**Finding the biaxial strain in the (11-20) plane that gives Ti4AlInN2 (P-6m2) a chosen density**

Our question is at what biaxial strain in the (11-20) plane the density of Ti4AlInN2 (P-6m2) reaches 5.44 g/cm³, allowing a tolerance of 0.02 g/cm³. To answer it, we run calculations with PBEsol in VASP. Only -2.4, -1.2, 0, +1.2 and +2.4 % are available as settings for the runs, and any answer must be chosen from among them.

A first run at +2.4 % gives us 5.38 g/cm³. Because the current value is too low, we need to push it the other way. Here a basic physical fact helps: stretching a crystal usually lowers its density. Following it, we choose 0 % and obtain 5.57 g/cm³. The last two runs define a straight line that crosses the target at around +1.6 %. At +1.2 %, the closest setting to that, the result is 5.48 g/cm³. Here the search ends without a match. The settings +1.2 % and +2.4 % sit next to each other, and the target 5.44 g/cm³ falls between their results, but both miss it by more than the tolerance allows. The nearest is +1.2 %, which gives 5.48 g/cm³, and drawing a straight line between the two results suggests the target would be met at about +1.7 %.